Task: which of 13 crystals of three elements has a maximum zone-centre phonon frequency without LO shift of 910.0 cm⁻¹, within 20.0 cm⁻¹? We calculate the maximum zone-centre phonon frequency without LO shift with PET-MAD-S 1.6 in UPET 0.3.1, one candidate at a time. Earlier calculations give the bulk modulus of each candidate. The table lists them.

```
candidate  structure  bulk modulus (GPa)
Si3GeSn2       I-4m2                64.2
GeSn2Pb          R3m                42.0
HfTi3Si8        C222               129.6
CsRbH2          R-3m                11.0
RuWN2       P6_3/mmc               307.6
NaCdSi        P4/nmm                24.7
Ga5As2P3         R3m                71.7
K3SI              R3                12.5
Cd7Se5S2        Immm                68.6
Al4AsP3           Cm                76.4
Y5GaN6            Cm               121.7
B5As2P3           C2               154.6
Zr3Si3N8          R3               167.2
```

Among crystals of three elements, the maximum zone-centre phonon frequency without LO shift is mostly higher where the bulk modulus is higher. This is known from earlier results. We choose candidates with it in mind.

The first candidate is B5As2P3. The calculation gives 772.2 cm⁻¹. This is too low. So we pick a crystal with a higher bulk modulus: Zr3Si3N8, with 167.2 GPa. It gives 911.3 cm⁻¹. This matches the target of 910.0 cm⁻¹. The search ends here.